Target minimum direct gap of SiGe2SnO8 (P-1): scan over biaxial strain in the (001) plane

This search looked for the biaxial strain in the (001) plane at which SiGe2SnO8 (P-1) had a minimum direct gap of 1.784 eV, within 0.020 eV. All runs used PBEsol in the unnamed plane-wave code. Runs were limited to -1, 0, +1 and +2 %, and the answer was sought among these settings only.

Starting at +2 %, the calculation returned 1.556 eV.

The first result, obtained at the end of the available range, was too low. Only one direction was left to search, and +1 % was tried next. It gave 1.671 eV.

Drawing a straight line through the last two results gave about 0.0 % for the target. The run at 0 %, the nearest possible setting, gave 1.798 eV.

This met the requirement, and no further runs were made.